Crystals that contain sulfur screened for band gap

Target: a band gap of 2.199 eV, within 0.090 eV. Candidates: 13 crystals that contain sulfur. Method: SCAN in GPAW, one candidate per run. The calculations were performed on structures previously relaxed with r2SCAN.

Known values of the mean atomic mass for all candidates are given in the following table.

```
candidate            mean atomic mass (u)
Ga2CuAsS2 (I-4m2)                    57.0
Zn2Cd2Te2SeS (Pmm2)                  90.2
ScAg2AsS4 (P2/m)                     58.0
Y2NbTe2S (P-3m1)                     93.0
SnS2 (Pbcn)                          60.9
BaTi2PbS6 (P4/mmm)                   63.3
Zn3HgTe2S2 (P3m1)                    89.5
Ge2SnS2O4 (P1)                       43.6
Ge6Te3Se2S (C2/m)                    84.0
Zn3BeS4 (P3m1)                       41.7
Hg2S (Pn-3m)                        144.4
Zn3HgS4 (P3m1)                       65.6
Al2Ag2SeS3 (C2)                      55.6
```

Among crystals that contain sulfur, a higher mean atomic mass has mostly been found together with a smaller band gap in earlier results. This trend is used to select candidates.

The search starts with Ga2CuAsS2, which gives 0.328 eV.

Too low. Moving to a lower mean atomic mass, the next run is Zn3BeS4 (mean atomic mass 41.7 u), with a result of 3.150 eV.

A straight line through the last two results puts the target at a mean atomic mass of about 46.9 u. Of the remaining candidates, Ge2SnS2O4 comes nearest (43.6 u), and it gives 2.170 eV.

This meets the target of 2.199 eV, so the search ends with this crystal after three runs.